## Maximum atomic spin moment across crystals of space group R-3m that contain copper

The question is which of 8 crystals of space group R-3m that contain copper has a maximum atomic spin moment of 1.66 μB, within 0.08 μB. I calculated the maximum atomic spin moment for one candidate at a time, with PBEsol in FLEUR. Each candidate's density of states near the Fermi level is known from earlier calculations, as follows:

| candidate | DOS within 0.2 eV of the Fermi level (states/eV per atom) |
|---|---|
| Ti4FeCuIr2 | 0.76 |
| Co2Cu3 | 0.88 |
| CoCuW4 | 1.06 |
| Co3Cu4 | 0.92 |
| CoNi2Cu2 | 0.96 |
| In2FeCu4Mo | 0.87 |
| CrIn2FeCu4 | 0.53 |
| In2FeCu4W | 0.85 |

For crystals of space group R-3m that contain copper, earlier results link the two properties in opposite directions. Those with a higher density of states near the Fermi level mostly have a smaller maximum atomic spin moment. I picked candidates on that basis. I started with In2FeCu4W, which gives 2.85 μB. That is too high. So the next candidate has a higher density of states near the Fermi level: CoCuW4, at 1.06 states/eV per atom. It gives 0.69 μB. Joining the last two results with a straight line, the target falls at a density of states near the Fermi level of about 0.97 states/eV per atom. Of the remaining crystals, CoNi2Cu2 is closest, at 0.96 states/eV per atom. It gives 1.69 μB. This is the one. The search among the crystals stops here.